We want to find the biaxial strain in the (10-10) plane at which Nb2AlN (P6_3/mmc) has a volume per atom of 13.94 Å³, allowing a tolerance of 0.04 Å³. The calculations use PBEsol in VASP. We were able to run the calculations at -2.4, -1.2, 0, +1.2 and +2.4 %, and at no other settings.

The first run, at 0 %, gives 13.72 Å³. With the value too low, the choice of the next setting follows from the fact that stretching a crystal usually gives it more volume. Accordingly, +2.4 % is tried next, and it yields 14.12 Å³. From a straight line through the latest two values, the target falls at roughly +1.3 %. Running the nearest setting, +1.2 %, gives 13.92 Å³. This is within the tolerance, and the search ends with three runs in total.